We ask at which biaxial strain in the (001) plane the mean nearest-neighbour distance of PtGe2 (Pnnm) reaches 2.5081 Å, within 0.0030 Å, and answer with PBEsol calculations in Quantum ESPRESSO. Runs are available at -2, -1, 0, +1 and +2 % and at no other setting, so the answer must be one of these.

A first calculation at 0 % gives 2.4982 Å. So far the result is too low. We know that stretching a crystal usually moves its atoms apart. This points us to +1 %, and the run there gives 2.5148 Å. The search ends without a match. Between the neighbouring settings 0 % and +1 % the result crosses 2.5081 Å, yet both miss the tolerance. +1 % gives the nearest value, 2.5148 Å, and the crossing lies at about +0.6 % by linear interpolation.